The target is a Debye temperature of 359 K, within 20 K. There are 10 crystals that contain magnesium to choose from. Each is calculated in turn with PET-OMAD-S in UPET. We start from known values of the mean nearest-neighbour distance. Earlier calculations give them for all candidates, as listed below.

| candidate | mean nearest-neighbour distance (Å) |
|---|---|
| Mg5ZnTe6 (P31m) | 2.722 |
| MgGeSbAs (I2_12_12_1) | 2.551 |
| Mg3ZnSn2O8 (R-3m) | 2.006 |
| MgH2 (rutile) | 1.925 |
| Mg4SiGe (P4/mmm) | 2.742 |
| MgCdO2 (Pmmn) | 2.147 |
| Mg2PbSe2S (Cmc2_1) | 2.535 |
| BaMg2Sb2 (P-3m1) | 3.004 |
| MgCO3 (R-3c) | 1.452 |
| MgNiBi (half-Heusler) | 2.676 |

For crystals that contain magnesium, earlier results link the mean nearest-neighbour distance and the Debye temperature. A larger mean nearest-neighbour distance mostly means a lower Debye temperature. The choice of candidates follows this rule. Mg2PbSe2S is the first candidate. It gives 135 K. Since the value is too low, we move to a smaller mean nearest-neighbour distance. The candidate is Mg3ZnSn2O8 (2.006 Å), which gives 573 K. A straight line through the last two results puts the target at a mean nearest-neighbour distance of about 2.264 Å. Of the candidates left, MgCdO2 comes nearest, with 2.147 Å. It gives 492 K. The search is complete, and it found nothing. Following the search rule, the wanted crystal should have a mean nearest-neighbour distance from 2.147 Å to 2.535 Å. Not one of the untried candidates lies in this span. Over three runs, the closest value was 492 K, for MgCdO2.